Calculations at the r2SCAN level in VASP 6.6.1 were used to locate the biaxial strain in the (0001) plane at which Ti2ZnGeO6 (R3) attains a band gap of 1.48 eV, to within 0.02 eV. Runs can be carried out only at -3, -2, -1 and 0 %, with no intermediate settings.

Starting at 0 %, we obtain 1.64 eV. With the first run placed at one end of the range of settings and its result too high, all remaining candidates lie on a single side. Among them, -1 % comes next, and it gives 1.49 eV. The value is within the tolerance, which ends the search.